The task is to find the share of Hg replaced by Mg at which the effective electron mass of ZnHgS2 (R3m) reaches 0.193 mₑ, within 0.007 mₑ. PBEsol calculations in VASP provide the answer. The available runs cover 0, 25, 50, 75 and 100 % and no settings in between.

At 25 %, the first run yields 0.104 mₑ. That is too low, and one run does not show which way to go, so the second run uses 50 %. It gives 0.140 mₑ.

We need to go further in the same direction and run 75 %, which returns 0.169 mₑ. A linear estimate from the last two results points to roughly 96 %, so the next run goes to 100 %, the closest available setting, and returns 0.194 mₑ. The result lies within the tolerance, which ends the search after four runs.

The runs described above appear below in chronological order.

\begin{tabular}{lr}
\hline
share replaced (\%) & electron mass (mₑ) \\
\hline
25 & 0.104 \\
50 & 0.140 \\
75 & 0.169 \\
100 & 0.194 \\
\hline
\end{tabular}